Finding a target bulk modulus among crystals of space group Amm2

This search covers 11 crystals of space group Amm2. The target is a bulk modulus of 254.55 GPa, within 7.00 GPa. We run PET-OMat-S in UPET for one candidate at a time. Earlier calculations provide one more number per candidate, the volume per atom. See the table.

```
candidate	volume per atom (Å³)
PdPtSi	14.616
CrCoB2	8.162
Pd5PtSi2Ge	14.956
La2Ni4Si3Ge	16.634
Ga3InSbAs3	26.945
FeCo3Ni4B4	8.697
Ti2Al5Ag	16.065
Zr3Hf2TiC2N4	11.928
Al4PN3	12.868
Ti3Ga2Pd3B	14.593
Ti3Ta2VN6	9.825
```

We use a trend from earlier results. In crystals of space group Amm2, a larger volume per atom usually comes with a lower bulk modulus.

First we calculate Pd5PtSi2Ge. Its bulk modulus is 160.39 GPa. This is too low. So we pick a crystal with a smaller volume per atom: FeCo3Ni4B4, with 8.697 Å³. It gives 253.88 GPa. This value is close enough to 254.55 GPa. We have found our crystal.